Finding the strain along [100] under uniaxial stress that gives TaVC2 (I4_1/amd) a chosen transverse strain

At which strain along [100] under uniaxial stress does the transverse strain of TaVC2 (I4_1/amd) come to -0.15 %, within 0.03 %? The following runs with PBEsol in VASP settle this. The available settings are -2, -1, +1 and +2 %. Calculations at any other setting cannot be requested.

We start at -2 % and obtain 0.30 %. The current value is too high. Since a crystal that is stretched in one direction usually shrinks across it, the next setting has to lie on the side that corrects this, which is -1 %. It gives 0.14 %. From a straight line through the last two points, the target should lie near +0.8 %. The nearest setting we can use is +1 %, and it gives -0.15 %. That is close enough to -0.15 % to fall within the tolerance, and the search stops after three runs.